Going through crystals of space group P3m1 to hit a chosen volume per atom

Which of these 11 crystals of space group P3m1 has a volume per atom of 18.846 Å³, within 0.500 Å³? We find out by calculating volume per atom for one candidate after another with PBE+D3(BJ) in the unnamed code.

What we do know up front is the mean atomic mass of every candidate:

\begin{tabular}{lr}
\hline
candidate & mean atomic mass (u) \\
\hline
Hf2Se3S & 104 \\
Ge5Se3S7 & 55 \\
CdPbI4 & 138 \\
WMoTe2S2 & 100 \\
PtTeSe & 134 \\
AgSbBr4 & 92 \\
Mo2TeS3 & 69 \\
Ta3VSe8 & 102 \\
Hf4PtSe8S2 & 107 \\
VW3Se8 & 103 \\
W2Mo2Se5S3 & 88 \\
\hline
\end{tabular}

Earlier results for crystals of space group P3m1 show that those with a higher mean atomic mass mostly have a larger volume per atom. We can use that to guide the choice.

1. We start with Ta3VSe8, and its volume per atom comes out at 20.485 Å³.
2. Too high. Next is AgSbBr4, whose mean atomic mass is lower at 92 u, and it gives 31.130 Å³.
3. So AgSbBr4 took us further from the target, even though mean atomic mass said otherwise. Mean atomic mass is only a rough guide, and the search continues. Since the result is above the target, we pick Mo2TeS3 with its lower mean atomic mass of 69 u. That gives 18.797 Å³.

This one meets the target of 18.846 Å³ within the tolerance, which makes it the crystal we were after.